Strain along [001] under uniaxial stress required for a target minimum direct gap in GeSnTeSe (Pmn2_1)

Task: find the strain along [001] under uniaxial stress at which the minimum direct gap of GeSnTeSe (Pmn2_1) reaches 0.951 eV, within 0.005 eV. Calculations with HSE06@PBE in GPAW 26.7.0 answer this. Geometries come from an earlier relaxation with rev-vdW-DF2. Runs are possible only at -1, 0, +1 and +2 %.

A first calculation at +2 % yields 1.016 eV. The first run already used a setting at the end of the range, and its value came out too high. That leaves only the settings on one side of it, so the next run uses +1 %. It gives 0.952 eV. The result lies within the tolerance, and no further runs are needed.